## Searching crystals that contain scandium for a given band gap

The task is to find, among 14 crystals that contain scandium, a crystal whose band gap is 1.10 eV to within 0.20 eV. I run MS2 calculations in VASP for one candidate after another. The crystal structures used here had already been relaxed with PBEsol.

I do not need to calculate the mean atomic mass. It is known for all candidates and listed here.

```
candidate   structure  mean atomic mass (u)
Y2Sc2InN5        C2/m                    45
ScGaO3            R3c                    33
Sc3ZrN4         Pm-3m                    35
Sc2AlIn2N5         Cm                    42
La2ScFeO6      P4/mmm                    47
ScInO3            R32                    42
ScNi2Si2       I4/mmm                    44
BaScSiH         P-6m2                    53
La2ScTiO6      P4/mmm                    47
Sc2AlBN4           Pm                    23
Sc3AlInN5        I4mm                    35
ScGaSi2O7          C2                    26
ScGaO3            R32                    33
ScGaN2           R-3m                    36
```

Earlier results on crystals that contain scandium link a higher mean atomic mass to a smaller band gap in most cases, and I rely on that when picking candidates.

I begin the search with Sc2AlIn2N5 and obtain a band gap of 2.21 eV.

Too high, so the next candidate should have a higher mean atomic mass. I pick La2ScFeO6, with 47 u, which gives 0.00 eV.

A linear estimate based on the last two results points to a mean atomic mass of about 45 u. With 45 u, Y2Sc2InN5 is the closest candidate left. It gives 1.03 eV.

That matches the target of 1.10 eV, and I stop after three runs.